**The volume per atom of AlFeBi2O6 (R3) as a function of biaxial strain in the (0001) plane**

We want to find the biaxial strain in the (0001) plane at which AlFeBi2O6 (R3) has a volume per atom of 12.41 Å³, to within 0.03 Å³. The calculations use r2SCAN in VASP. Only the settings 0, +1, +2 and +3 % can actually be computed here.

At 0 %, the first result is 11.84 Å³. We are too low at the moment. Recall that stretching a crystal usually gives it more volume. Following that, we try +2 % next, which gives 12.20 Å³. A linear estimate from the last two points puts the target near +3.2 %, so we run at +3 %, the closest setting, and get 12.41 Å³. This lands close enough to 12.41 Å³, and we stop.